Finding a target electron affinity among sheets that contain sulfur

Target: an electron affinity of 5.419 eV ± 0.050 eV, among 8 sheets that contain sulfur. Each electron affinity is calculated individually with LDA in VASP 6.6.1. All calculations start from structures relaxed with PBE+D3(BJ). Known values of band gap from earlier calculations are collected here for all candidates.

| candidate | form | band gap (eV) |
|---|---|---|
| PdPtS4 | single layer | 1.11 |
| Mo2SeS3 | single layer | 1.71 |
| BiSbS2I2 | 2 layers | 1.51 |
| GaInS2 | 2 layers | 1.38 |
| Bi2Se2S | 3 layers | 0.32 |
| InS | parallel, S over S | 1.37 |
| WS2 | single layer | 1.92 |
| Hf4Se3S5 | 3 layers | 0.58 |

For sheets that contain sulfur, earlier results link a larger band gap to a smaller electron affinity in most cases. This trend guides which candidate is tried next.

Starting with InS, we obtain an electron affinity of 5.008 eV. That is too low, so a crystal with a smaller band gap comes next: PdPtS4, with a band gap of 1.11 eV. It gives 5.410 eV. The search therefore ends here, with this crystal as the one sought.